The task is to find, among 10 crystals of four elements, one with an elastic constant C33 of 94.4 GPa, within 6.0 GPa. Candidates are calculated one by one with PET-OMat-S in UPET. The table lists the mean nearest-neighbour distance of each candidate from earlier calculations.

\begin{tabular}{lrr}
\hline
candidate & structure & mean nearest-neighbour distance (Å) \\
\hline
NiPd2IrGe2 & P4/nmm & 2.441 \\
CoIrRuSi6 & P3m1 & 2.377 \\
Li2ZnAg4Pb & R-3m & 2.731 \\
CoPtSi2Ge2 & R-3m & 2.403 \\
SrGaCO2 & P4/mmm & 2.185 \\
AlGaIn2P4 & P3m1 & 2.449 \\
Hf2Ti2CN3 & R3m & 2.199 \\
LuScMn2O6 & P-3m1 & 1.991 \\
VZnCu2S4 & I-4 & 2.276 \\
VCrCd2Pt2 & R3m & 2.604 \\
\hline
\end{tabular}

Earlier results for crystals of four elements show that a larger mean nearest-neighbour distance mostly goes with a lower elastic constant C33. This guides the choice among these candidates.

We start with LuScMn2O6, which gives 253.3 GPa.

Above target. We move to a larger mean nearest-neighbour distance and calculate VZnCu2S4, at 2.276 Å. This gives 95.8 GPa.

This crystal meets the target. No further candidates are needed.